### A search for a target transverse strain of WMo2Si6 (C222) by adjusting the strain along [010] under uniaxial stress

The aim is to find the strain along [010] under uniaxial stress at which the transverse strain of WMo2Si6 (C222) reaches 0.31 %, within 0.03 %. Calculations with PBEsol in GPAW 26.7.0 are used to answer this. At settings other than -1.6, -0.8, +0.8 and +1.6 %, no runs could be done.

Starting at +1.6 % gives a value of −0.30 %.

Up to this point the value was too low. It is known that a crystal that is stretched in one direction usually shrinks across it, so the search moved to +0.8 % and obtained −0.15 %.

A linear estimate based on the last two runs points to about −1.65 %. We therefore run at −1.6 %, the closest available setting, and obtain 0.31 %.

This is within the tolerance, so the search ended after three runs.